Target for this search: a band gap of 4.39 eV, within 0.10 eV, among 12 crystals of space group Pmc2_1. Candidates are calculated in turn with PBEsol in Quantum ESPRESSO 7.5. All structures come from an earlier relaxation with PBE. Known values of mean atomic mass for the candidates are collected below.

```
candidate  mean atomic mass (u)
NiPtGe2                    99.8
MgZnS2                     38.5
Cu2IBr                     83.5
ZrSiO4                     30.6
GaInN2                     53.1
Cu2ICl                     72.4
Cu2IF                      68.2
Ni2SiGe                    54.5
NbVO5                      32.0
TiPdSi2                    52.6
VGaO4                      30.8
VCo2NiSi2                  47.3
```

For crystals of space group Pmc2_1, earlier results indicate that band gap mostly falls where mean atomic mass is higher. The search uses this to pick candidates.

For the first candidate, Ni2SiGe, the band gap comes out at 0.00 eV. Since the result is too low, ZrSiO4 is chosen next for its lower mean atomic mass of 30.6 u, and it gives 4.37 eV. The search is complete after two runs, since this crystal meets the target.